At which strain along [110] under uniaxial stress does BeTe (zinc blende) reach a transverse strain of -0.226 %, within 0.050 %? GFN1-xTB calculations in tblite answer this. The search is restricted to the settings -2.4, -1.2, +1.2 and +2.4 %.

The run at -2.4 % comes out at 0.515 %.

So far the value is too high, and a crystal that is stretched in one direction usually shrinks across it. This points to -1.2 %, giving 0.254 %.

Drawing a straight line through the last two results gives roughly +1.0 %. The closest setting, +1.2 %, yields -0.259 %.

This is within the tolerance of the target, so the search ends.

The table lists every run above in order of execution.

| strain (%) | transverse strain (%) |
|---|---|
| -2.4 | 0.515 |
| -1.2 | 0.254 |
| 1.2 | -0.259 |